### HfN (NiAs type): setting the strain normal to the plane by means of the biaxial strain in the (0001) plane

Which biaxial strain in the (0001) plane brings the strain normal to the plane of HfN (NiAs type) to 0.456 %, within 0.040 %, was established by successive PBE calculations with SIESTA. Only the settings -1, -0.5, +0.5 and +1 % can be examined, as the runs are restricted to these values.

The value obtained at +1 %, the starting point, is -0.362 %. Because a crystal that is stretched in a plane usually gets thinner across it, a result that is too low points to the side of the range where -0.5 % lies, and the run at that setting gave 0.207 %. Drawing a straight line through the last two points suggests a setting of about -1.16 %. The calculation at -1 %, the nearest possible value, gives 0.444 %. This lies within the tolerance, and the search ended there.

All runs mentioned in the preceding account are summarized below in their original order.

```
strain (%)  normal strain (%)
1                      -0.362
-0.5                    0.207
-1                      0.444
```